Target: a band gap of 1.648 eV, with a tolerance of 0.100 eV. Candidates: 12 crystals that contain iron. Each is calculated in turn with HSEsol in VASP. Structural relaxation was done beforehand, with r2SCAN.

For each candidate, the mean atomic mass is known in advance:

| candidate | structure | mean atomic mass (u) |
|---|---|---|
| FeSe2 | Pnnm | 71 |
| RbFeCl3 | P6_3/mmc | 50 |
| CaFeAsF | P4/nmm | 47 |
| Fe2TeS6 | P4_2/mnm | 48 |
| Ba2NbFeO6 | Fm-3m | 52 |
| FeSi | P2_13 | 42 |
| CaFeSbF | P4/nmm | 59 |
| BaFe2P2O8 | P-1 | 34 |
| FeTe | NiAs type | 92 |
| FeP2 | Pnnm | 39 |
| SrSc2FeO6 | R-3 | 33 |
| Sr2FeBiO6 | P4/mmm | 54 |

Among crystals that contain iron, a higher mean atomic mass has mostly gone with a smaller band gap in earlier results, and this guides which candidate we try.

1. Candidate one: Sr2FeBiO6. Result: 0.000 eV.
2. The result is below the target, which points to a crystal with a lower mean atomic mass. For SrSc2FeO6, with a mean atomic mass of 33 u, the value obtained is 2.888 eV.
3. Drawing a straight line through the two latest results gives a mean atomic mass of about 42 u. We take FeSi, at 42 u the closest of those left, and get 1.448 eV.
4. Following a straight line through the last two points, we look for a mean atomic mass near 41 u. That leads to FeP2 (39 u), with a result of 1.623 eV.

This crystal meets the target, and the search ends after four runs.